In this part we want to find which of 11 crystals that contain indium has a refractive index at 589 nm of 2.2, within 0.1. The refractive index at 589 nm is calculated for one candidate at a time with r2SCAN in VASP. From earlier calculations we already know the band gap for every candidate. These values are shown here:

\begin{tabular}{lrr}
\hline
candidate & structure & band gap (eV) \\
\hline
GaInAg2S4 & I-42m & 0.855 \\
Li2GaInS4 & I-42m & 2.561 \\
GaInSbAs & Pmm2 & 0.000 \\
ZnGa2In2CdO8 & Pm & 1.411 \\
In4Cu4Se5S3 & Imm2 & 0.177 \\
In12FeOs3 & Amm2 & 0.464 \\
ScInAg2S4 & P2/m & 1.328 \\
TaInSn2O6 & Fm-3m & 2.295 \\
MgZnGa2In2O8 & Pm & 2.149 \\
GaInS3 & Cc & 1.823 \\
TaNbIn2O8 & P2 & 3.900 \\
\hline
\end{tabular}

Earlier results for crystals that contain indium show that those with a larger band gap mostly have a lower refractive index at 589 nm. We used this to guide which candidate to try. We started with GaInSbAs, which gives 3.9. Since this is too high, the next candidate should have a larger band gap. We chose Li2GaInS4 (2.561 eV) and got 2.4. This is higher than we want, so we went to TaNbIn2O8, whose band gap of 3.900 eV is larger. We get 2.2. So this is the crystal we were looking for.